Using PBEsol in GPAW, I searched for the thickness of a film with (001) faces at which TiCu4S4 (I-42m) has a band gap of 0.680 eV, within 0.010 eV. Calculations are possible at 5.2, 10.5, 15.7 and 20.9 Å only, and at no other setting.

The first run, at 10.5 Å, gives 0.855 eV.
That is too high, and one run does not show which way to go, so I made a second run at 15.7 Å. It gives 0.923 eV.
That moved away from the target, so the next run was on the other side, at 5.2 Å. The result is 0.684 eV.
With this result the search is finished, after three runs in total.

The table below records every run, in the order in which I performed them.

| thickness (Å) | band gap (eV) |
|---|---|
| 10.5 | 0.855 |
| 15.7 | 0.923 |
| 5.2 | 0.684 |